The task is to find the share of As replaced by Sb that puts the maximum zone-centre vibration frequency of AlAs (zinc blende) at 303.3 cm⁻¹, with a tolerance of 2.0 cm⁻¹. We calculate with SevenNet-0, using SevenNet 0.13.0. The available settings are 0, 25, 50, 75 and 100 %. There are no runs at any other setting.

Starting point: 50 %, which gives 322.4 cm⁻¹. 75 % next, since the result is too high and a single run shows no direction. It gives 315.0 cm⁻¹. The last step helped but fell short, so 100 % next. It gives 304.4 cm⁻¹. That meets the target of 303.3 cm⁻¹ within the tolerance, which ends the search.